At which biaxial strain in the (001) plane does the mean nearest-neighbour distance of Zn2SeS (P-4m2) reach 2.329 Å, within 0.001 Å? We answer this with LDA calculations in VASP 6.6.1. Our choice is restricted to -3, -2, -1 and 0 %, because these are the only settings at which a run can be done.

The starting run at -2 % comes out at 2.323 Å. The current value is too low, and since stretching a crystal usually moves its atoms apart, we choose 0 % for the next run. It yields 2.336 Å.

Fitting a straight line through the last two results gives about -1.1 %. The next run is at -1 %, as close as we can get, and it gives 2.329 Å. With this, we are within the tolerance of the target, and no further runs are needed.